Among 11 crystals that contain tellurium, the one with a volume per atom of 23.8 Å³, within 0.6 Å³, is sought. Candidates are calculated one after another with MACE-MPA-0, using MACE.

Known values of the mean atomic mass for all candidates are given in the table.

| candidate | structure | mean atomic mass (u) |
|---|---|---|
| Li2Nb2Te3O3 | R3 | 63.0 |
| ScInTe2Se | P2/m | 98.8 |
| Sn5Te2SeS2 | I4mm | 99.2 |
| Cu2TeSe | P3m1 | 83.4 |
| AgInTe2 | I-42d | 119.5 |
| Pb2TeSe | P3m1 | 155.2 |
| MnGe3Te4 | Cmmm | 97.9 |
| Bi4TeSO4 | Cmmm | 106.0 |
| CdHg3Te3S | Pmm2 | 141.1 |
| GdTlTeSe | R3m | 142.1 |
| InCuTe2 | I-42d | 108.4 |

The choice was guided by a trend found in earlier results for crystals that contain tellurium: where the mean atomic mass is higher, the volume per atom is mostly larger as well. Starting with CdHg3Te3S, the calculated value is 34.4 Å³. The result lies above the target, so Sn5Te2SeS2, whose mean atomic mass is lower at 99.2 u, is calculated next. It yields 29.4 Å³. This result is too high, so a crystal with a lower mean atomic mass is taken next: Li2Nb2Te3O3, with 63.0 u. It gives 19.3 Å³. A linear estimate based on the two most recent results suggests a mean atomic mass near 79.1 u. Calculated next is Cu2TeSe, the nearest remaining at 83.4 u, giving 22.7 Å³. A straight line through the last two results puts the target at a mean atomic mass of about 90.0 u. Of the remaining candidates, MnGe3Te4 comes nearest, with 97.9 u, and gives 26.6 Å³. Within the set of candidates, the search produced no match. According to the results and the rule governing the search, a mean atomic mass between 83.4 u and 97.9 u would be required. No untried candidate has a value in this interval. The result closest to it was 22.7 Å³, for Cu2TeSe.